Of 14 crystals that contain oxygen, the aim was to identify one with a mean nearest-neighbour distance of 1.869 Å, to within 0.030 Å. The mean nearest-neighbour distance was obtained with PBE+D3 in GPAW, candidate by candidate. The following table lists the known mean atomic mass of each candidate.

```
candidate   structure  mean atomic mass (u)
Mg3ZnO4          Pmmm                    25
ZnO          wurtzite                    41
Cs2HgO2        I4/mmm                   100
Na2HgO2        I4/mmm                    56
SnO2         I4_1/amd                    50
GeO2         I4_1/amd                    35
SiO2             C2/c                    20
LiHO              R3m                     8
InAuO            Cmme                   109
Li2ZnGe2O6         P2                    29
Mg3ZnO4          Cmmm                    25
SrO         rock salt                    52
K2HgO2         I4/mmm                    62
AlInO3           R-3c                    38
```

Among crystals that contain oxygen, earlier results had shown that a higher mean atomic mass was mostly accompanied by a larger mean nearest-neighbour distance. I used this to choose the next candidate.

For the first candidate, Na2HgO2, the calculation gave a mean nearest-neighbour distance of 2.122 Å. To bring the value down, the search moved to a lower mean atomic mass: GeO2, with 35 u, gave 1.889 Å. This crystal therefore matched the target of 1.869 Å, and the search was complete after two runs.